Which strain along [010] under uniaxial stress gives GaInN2 (Cm) a volume per atom of 13.314 Å³, within 0.006 Å³? Each run is a PBEsol calculation in VASP 6.6.1. Runs are limited to -1.5, -1, -0.5 and 0 %.

At 0 % the calculation gives 13.358 Å³.
The last result is too high, and stretching a crystal usually gives it more volume. The next run therefore uses -0.5 % and gives 13.327 Å³.
Right direction, not far enough. Next at -1 %: 13.296 Å³.
No available setting is within the tolerance. Between the neighbouring settings -1 % and -0.5 % the result passes 13.314 Å³, but neither value is near enough. -0.5 % is closer and gives 13.327 Å³. Drawing a straight line between the two results gives about -0.71 % as the crossing point.

The table gives every run in the order it was carried out.

```
strain (%)	volume per atom (Å³)
0	13.358
-0.5	13.327
-1	13.296
```